A step-by-step screen of crystals that contain indium for a wanted mean nearest-neighbour distance

Here we search among 12 crystals that contain indium for a crystal with a mean nearest-neighbour distance of 2.25 Å, give or take 0.03 Å. Each candidate is calculated separately with PBE+rVV10L in VASP. To guide the search, we use the mean atomic mass, which is already known for every candidate and is listed in the following table.

```
candidate,mean atomic mass (u)
GaIn2Sb3 (Imm2),111
Sc4AlInN6 (Cmmm),34
LiInSe2 (Pna2_1),70
Ga3InSe4 (P3m1),80
InAs (zinc blende),95
NaInSe2 (R-3m),74
Sc3InN4 (Pm-3m),38
InP (wurtzite),73
InNi3N (Pm-3m),61
Sc2In (P6_3/mmc),68
In2AuSb3 (Imm2),132
Sc2InN3 (I4/mmm),41
```

For crystals that contain indium, earlier results suggest that a higher mean atomic mass usually goes together with a larger mean nearest-neighbour distance. This gives us a useful hint about which candidate to try next.

The first candidate is LiInSe2, and the calculation gives a mean nearest-neighbour distance of 2.56 Å. This is too high, so we next try a crystal with a lower mean atomic mass: Sc3InN4, whose mean atomic mass is 38 u. It gives 2.28 Å. That is close enough to 2.25 Å, which makes this crystal the one we wanted. We needed two runs to find it.